### Adjusting the biaxial strain in the (001) plane to give CuBSe2 (I-42d) a chosen minimum direct gap

Here I looked for the biaxial strain in the (001) plane that gives CuBSe2 (I-42d) a minimum direct gap of 2.107 eV, allowing a deviation of 0.008 eV. All runs used TASK in VASP 6.6.1. Before these calculations, the structures were relaxed with r2SCAN, which is a different method from the one used for the values here. Since the calculations can only be done at 0, +0.5, +1 and +1.5 %, the question really comes down to which of these settings gets closest.

The first run, at 0 %, gives 2.131 eV.

Starting at an extreme setting has a useful consequence here: the value was too high, so every remaining candidate lies on the same side. The next run used +0.5 % and returned 2.092 eV. No setting hits the target. The results for 0 % and +0.5 %, which are neighbours in the range, bracket 2.107 eV, but neither is within the tolerance. The closer of the two is +0.5 %, at 2.092 eV. A straight line between them reaches 2.107 eV at about +0.31 %.